# Search over biaxial strain in the (11-20) plane for a wanted density of Zn6Hg2SeS7 (P3m1)

Runs with SevenNet-0 in SevenNet were made to find the biaxial strain in the (11-20) plane at which Zn6Hg2SeS7 (P3m1) had a density of 5.068 g/cm³, within 0.010 g/cm³. The set of settings at which runs could be made was restricted to -2, -1, 0, +1 and +2 %.

The first run, at 0 %, gave 5.122 g/cm³. At this point the result was too high. It is known that stretching a crystal usually lowers its density. The search therefore moved to +1 %, which gave 5.067 g/cm³. The result lay close enough to the target of 5.068 g/cm³, so the search stopped here.